Screening crystals that contain arsenic for a target band gap

Among 10 crystals that contain arsenic, I look for one with a band gap of 1.2 eV, within 0.1 eV, calculating one candidate at a time with LDA in SIESTA. Before these calculations, PBEsol serves to relax the crystal structures. Each candidate's mean atomic mass, already known beforehand, is in the table below.

```
candidate   structure  mean atomic mass (u)
Al4GaAs2P3         Cm                 42.04
Al2InAs2P       I-4m2                 58.27
TaSiAs         P4/nmm                 94.65
MoAs         P6_3/mmc                 85.44
Al2SbAs            Cm                 62.66
BaCd2As2        P-3m1                102.40
NaLiAsPN4         I-4                 23.98
Ca2As2O7         C2/m                 31.09
Ga4SbAsP2        Pmm2                 67.19
Al2SbAs         P-4m2                 62.66
```

Among crystals that contain arsenic, a higher mean atomic mass mostly goes with a smaller band gap, according to earlier results. That guides which candidate I try. First comes Ca2As2O7. Its band gap is 3.3 eV. Since the result lies above the target, I pick Ga4SbAsP2, whose mean atomic mass is higher at 67.19 u. It gives 0.4 eV. A straight line through the last two results puts the target at a mean atomic mass of about 57.23 u. Of the crystals left, Al2InAs2P comes nearest (58.27 u), and it gives 1.2 eV. This meets the target 1.2 eV within the tolerance, and the search ends with this crystal.